Which pressure gives Ni3Cu4 (I4/mmm) a lattice parameter c of 24.720 Å within 0.040 Å? Calculations with MACE-MPA-0 in MACE 0.3.16 answer this. Calculations are available only at 0, 4, 8, 12 and 16 GPa.

We start at 0 GPa and obtain 25.254 Å. The current value is too high. It is known that pressure usually shortens the lattice parameters. Accordingly, 4 GPa comes next and yields 25.060 Å. By a linear estimate, the target lies at about 11.0 GPa. The next run uses 12 GPa, the nearest available, and gives 24.701 Å. The tolerance is met, and the search concludes.